The shear strain between [001] and [110] at which the minimum direct gap of Pb2SeS (P4/mmm) equals 3.17 eV within 0.01 eV is sought. Calculations are carried out with CAM-B3LYP in the unnamed code. Only the settings 0, +1.5, +3 and +4.5 % are available for runs.

Starting at +3 %, the first result is 3.07 eV.

This value is below the target. Since the direction of the required change cannot be inferred from a single run, a second run is made at 0 %, which gives 3.17 eV. This result is accepted as within the tolerance, and the search is concluded.